Thickness of a film with (110) faces as a route to a target density of states near the Fermi level in Mo (bcc)

The aim is to find the thickness of a film with (110) faces at which Mo (bcc) has a density of states near the Fermi level of 0.94 states/eV per atom, within 0.01 states/eV per atom. Each run is a PBEsol calculation in FLEUR. Only 4.4, 6.6, 8.9 and 11.1 Å are possible as settings for the runs.

The first run, at 11.1 Å, gives 0.82 states/eV per atom. The first run used a setting at one end of the range, and its result was too low. Only settings on one side of it remain. The next run uses 8.9 Å and gives 0.94 states/eV per atom. This is within the tolerance, and the search ends after two runs.